Goal: find the biaxial strain in the (10-10) plane at which the volume per atom of HfNb3N4 (P-6m2) reaches 10.511 Å³, within 0.020 Å³. Calculations with PBEsol in VASP answer this. The settings open to us are limited to -2.25, -1.5, -0.75 and 0 %.

A first calculation at 0 % yields 10.627 Å³.

Next run: -1.5 %, chosen because the value is too high and stretching a crystal usually gives it more volume. It gives 10.406 Å³.

Drawing a straight line through the last two results puts the target near -0.79 %. Next run at -0.75 %, the nearest available, gives 10.515 Å³.

This is within the tolerance, so the search ends.